**The mean nearest-neighbour distance of crystals of space group P-31m: a targeted search**

The aim is to find, among 9 crystals of space group P-31m, a crystal whose mean nearest-neighbour distance is 2.650 Å to within 0.040 Å. Candidates were calculated one after another using LDA in GPAW 26.7.0. The following table gives the previously known mean atomic mass for every candidate.

| candidate | mean atomic mass (u) |
|---|---|
| CdAs2O6 | 39.8 |
| AsI3 | 113.9 |
| HgAs2O6 | 49.6 |
| W2Ge | 146.8 |
| PbSb2O6 | 60.7 |
| W2C | 126.6 |
| W2Si | 131.9 |
| Zr10SiSb6As | 97.0 |
| CdSn2Cl6 | 62.5 |

In earlier results for crystals of space group P-31m, crystals with a higher mean atomic mass have mostly shown a larger mean nearest-neighbour distance. This observation is used to choose among the candidates. For Zr10SiSb6As, the first candidate, the calculated mean nearest-neighbour distance is 2.785 Å. To lower the result, a candidate with a lower mean atomic mass is needed. CdSn2Cl6, at 62.5 u, gives 2.632 Å. This crystal meets the target within the tolerance and is the one sought.